**Screening crystals of space group F-43m for a target electron mean free path at 300 K**

Which of 11 crystals of space group F-43m has an electron mean free path at 300 K of 12.3 nm, within 0.7 nm? I calculate the electron mean free path at 300 K with PBEsol in the unnamed code, one candidate at a time. I list below the known Drude plasma energy of the candidates, as obtained in earlier calculations.

| candidate | Drude plasma energy (eV) |
|---|---|
| TiAlIrW | 4.92 |
| Li2ZnAl | 7.14 |
| TaW2Mo | 7.28 |
| GaAgPtRu | 4.93 |
| InCu4Pd | 5.08 |
| NbVMo2 | 7.72 |
| ZrZnNi4 | 2.76 |
| InCu4Ag | 6.95 |
| TiAlCuW | 2.53 |
| TiTaIrMo | 4.01 |
| TiAlCuRh | 3.77 |

For crystals of space group F-43m, earlier results link a higher Drude plasma energy to a longer electron mean free path at 300 K in most cases. I pick candidates with this in mind. I start with TiAlIrW, which gives 2.7 nm. Below the target. A crystal with a higher Drude plasma energy comes next, TaW2Mo with 7.28 eV, giving 20.4 nm. That is too high, so I take a crystal with a lower Drude plasma energy next: InCu4Pd, whose Drude plasma energy is 5.08 eV. It gives 10.8 nm. Too low, so I move to a higher Drude plasma energy and pick InCu4Ag (6.95 eV). The result is 12.8 nm. That matches the target of 12.3 nm within the tolerance, and I stop after four runs.